## The biaxial strain in the (001) plane at which LiTi2O4 (spinel) has the wanted density

Goal: find the biaxial strain in the (001) plane at which LiTi2O4 (spinel) has a density of 3.82 g/cm³ (±0.01 g/cm³). All runs used PBEsol in VASP. Runs are only available at -1.5, -0.75, 0, +0.75 and +1.5 %.

A first run at 0 % gives 3.79 g/cm³.

Since stretching a crystal usually lowers its density and the value so far is too low, -0.75 % is the next setting to try. It gives 3.82 g/cm³. Close enough to 3.82 g/cm³, so that ends the search after two runs.